Finding a target density among crystals of space group P4mm

Calculations with PBEsol in VASP, one candidate at a time, should find which of 12 crystals of space group P4mm has a density of 7.6 g/cm³ within 0.4 g/cm³.

The following table shows the mean atomic mass, known in advance for every candidate.

| candidate | mean atomic mass (u) |
|---|---|
| TiTaNbCo9 | 71.01 |
| EuSnCl2O2 | 62.26 |
| Ta3SbO10 | 58.90 |
| NaSbO2 | 44.19 |
| NiSbO3 | 45.69 |
| AlNiCuRu | 62.57 |
| Al3CoNiRh | 50.25 |
| Co2Ni2Pt3Ru | 115.20 |
| Ti2CuRu | 65.09 |
| MoSiGe | 65.55 |
| TiNiIrRu | 99.96 |
| Au8Sb3As | 168.00 |

Among crystals of space group P4mm, a higher mean atomic mass mostly goes with a higher density, as earlier results show. The search uses this to choose its candidates.

We begin with Au8Sb3As and obtain 14.2 g/cm³.

Since the value is too high, we choose TiNiIrRu, with a lower mean atomic mass of 99.96 u. The calculation gives 12.5 g/cm³.

This is too high, so the next candidate has a lower mean atomic mass: Al3CoNiRh, with 50.25 u. It gives 6.9 g/cm³.

A straight line through the last two results puts the target at a mean atomic mass of about 56.46 u. Among the crystals left, Ta3SbO10 comes nearest with 58.90 u, and it gives 5.2 g/cm³.

Against the rule of thumb, Ta3SbO10 takes us further from the target. The mean atomic mass does not decide the outcome alone. A higher mean atomic mass should raise the value, so we try TiTaNbCo9 (71.01 u) and find 10.4 g/cm³.

A linear estimate from the last two results points to a mean atomic mass near 64.49 u. The closest remaining candidate is Ti2CuRu (65.09 u), which yields 7.7 g/cm³.

This crystal is therefore the one the search looks for.